This section finds the share of P replaced by As at which the lattice parameter a of CdSnP2 (I-42d) comes to 5.987 Å, within 0.010 Å, using calculations with PET-OMAD-S in UPET 0.3.1. Calculations are available only at 0, 25, 50, 75 and 100 %.

The calculation at 0 %, the first in the series, gives 5.886 Å. At the first setting, which lies at the edge of the range, the value was too low. The search continues on the only side left, with 25 %, and the result is 5.938 Å.

A linear estimate from the two latest runs gives about 49 %. Running at 50 %, the closest available setting, yields 5.987 Å. The target is reached within the tolerance, and the search finishes here.

The table below lists all of these runs in the order in which they were made.

```
share replaced (%),a (Å)
0,5.886
25,5.938
50,5.987
```